At what pressure does the minimum direct gap of ZrSnPb2O6 (P4/mmm) come to 2.393 eV, within 0.005 eV? This is settled by calculations with SIESTA using PBEsol. Structural relaxation preceded the calculations and was performed with r2SCAN. Because runs can be performed only at 0, 4, 8 and 16 GPa, the discussion that follows is confined to these settings.

The opening run is made at 0 GPa and returns 2.316 eV. A value that is too low at the very end of the range leaves only the settings on one side to be tried, and the search accordingly moved to 8 GPa, where the result was 2.390 eV. Since this meets the target of 2.393 eV within the tolerance, the search ended here, having required two runs in all.